The aim here is to identify, among 12 crystals of space group R3m that contain carbon, a crystal whose elastic constant C11 equals 419 GPa within 20 GPa. Candidates are calculated one after another with PET-OMat-S in UPET 0.3.1. Previous calculations supply the following values of the formation energy for the candidates.

```
candidate	formation energy (eV/atom)
ZrSiC2	0.032
HfSiC2	-0.026
TiSiC2	-0.074
Si3Ge3PbC	0.367
V2AlC	-0.536
ZrVWC2	-0.410
TiVMoC2	-0.509
TiNbSiC	-0.590
HfTa4W2C7	-0.456
ZrCrCN	-0.723
Si7Ge2C	0.210
Ta3VWC5	-0.422
```

The choice is guided by a trend in earlier results for crystals of space group R3m that contain carbon: those with a higher formation energy mostly show a lower elastic constant C11.

1. The first candidate is ZrSiC2, for which the elastic constant C11 comes out as 262 GPa.
2. To raise the result, the search moves to a lower formation energy, selecting ZrVWC2 (-0.410 eV/atom). The value obtained is 393 GPa.
3. A linear estimate from the last two results suggests a formation energy of roughly -0.498 eV/atom. Among the candidates left, TiVMoC2 (-0.509 eV/atom) is nearest, and its calculation yields 427 GPa.

Accordingly, this is the crystal that was looked for, and no further candidates need be examined.